Which of the 14 crystals that contain vanadium reaches a formation energy of −0.7877 eV/atom, within 0.0600 eV/atom? The candidates are calculated in turn with r2SCAN, using VASP 6.6.1.

The table below lists the mean nearest-neighbour distance of every candidate, taken from earlier calculations.

| candidate | mean nearest-neighbour distance (Å) |
|---|---|
| Hf2VC3 (P2/m) | 2.22 |
| Ti2TaNbV2N6 (C2) | 2.09 |
| VIrO4 (Cmmm) | 1.93 |
| NbVMo2S8 (P2/m) | 2.38 |
| V3Pd3Pt2Ge2 (P3m1) | 2.51 |
| V3GeN (Cmcm) | 2.10 |
| TaV (P-3m1) | 2.63 |
| TaNb4VN6 (P-62m) | 2.19 |
| VIr2W (Imma) | 2.56 |
| Ta5V3N8 (Fmm2) | 2.15 |
| V3Pb (Pm-3n) | 2.57 |
| TaNbVC2 (R3m) | 2.14 |
| ZrHfV4 (Pmma) | 2.65 |
| Na3VSe4 (I-43m) | 2.56 |

The choice is guided by earlier results for crystals that contain vanadium, which show that those with a larger mean nearest-neighbour distance mostly have a higher formation energy.

The search opens with TaV. Its formation energy is 0.3746 eV/atom. The result exceeds the target. The next candidate therefore has a smaller mean nearest-neighbour distance: TaNb4VN6 (2.19 Å), which gives −1.3535 eV/atom. A linear estimate from the last two results suggests a mean nearest-neighbour distance of about 2.33 Å. The closest remaining candidate is NbVMo2S8, at 2.38 Å, which yields −0.7930 eV/atom. The result falls within the tolerance, and the search among the crystals stops here after three runs.